## Search over biaxial strain in the (001) plane for a target in-plane stress of TaNbN2 (Pm)

For TaNbN2 (Pm), the biaxial strain in the (001) plane was sought at which the in-plane stress equalled 6.450 GPa to within 1.000 GPa. The in-plane stress was calculated with PBE using VASP. Only the settings -2, -1, +1 and +2 % were accessible to the calculations.

The initial setting was -1 %, for which -7.585 GPa was obtained. The current value was too low, and because more stretching needs more tensile stress, the search turned to the side this implied. At +1 % the result was 7.032 GPa. The value was within the tolerance, so the search concluded after two runs. Interpolating between the runs, the setting for precisely 6.450 GPa was estimated at about +0.92 %.